# Selection from crystals of space group R3 that contain oxygen for a given minimum optical phonon frequency

13 crystals of space group R3 that contain oxygen are candidates. Target minimum optical phonon frequency: 57.41 cm⁻¹, within 5.00 cm⁻¹. Each is calculated in turn with PBEsol in VASP 6.6.1.

The candidates, with mean atomic mass as already known:

```
candidate,mean atomic mass (u)
Ti2GaCuO6,32.50
ZrTiMn2O6,34.50
CsCdN3O6,34.85
ZnCdSi2O6,33.00
ZnCdGe2O6,41.90
CsCdAs3O6,51.46
Sc3GaO6,30.06
Mg2TiSiO6,22.06
Mg2Zn3CdO6,37.76
LiHgAs3O6,48.03
ZnCdSn2O6,51.12
YAl3O6,26.58
ScIn3O6,48.54
```

For crystals of space group R3 that contain oxygen, earlier results link a higher mean atomic mass mostly to a lower minimum optical phonon frequency, which guides the next choice.

Run 1 is Ti2GaCuO6, with minimum optical phonon frequency at 76.74 cm⁻¹.

This is too high, so a crystal with a higher mean atomic mass is taken next: CsCdN3O6, whose mean atomic mass is 34.85 u. It gives 59.60 cm⁻¹.

That meets the target. The search ends with this crystal after two runs.